The search determines the pressure at which the minimum direct gap of BiSCl (Pnma) reaches 2.57 eV to within 0.01 eV, using HSE06 calculations in VASP 6.6.1. Structural relaxation preceded the calculations and was done with r2SCAN+D3(BJ). The computed data cover only the settings 0, 1.5, 3 and 6 GPa.

The search starts at 0 GPa, with 2.67 eV.

Since the result at the extreme setting was already too high, the search continues on the one remaining side with 3 GPa, which gives 2.51 eV.

A linear estimate places the target at about 1.9 GPa. The run at the nearest setting, 1.5 GPa, yields 2.57 eV.

The result matches the target of 2.57 eV within the tolerance, so the search ends after three runs.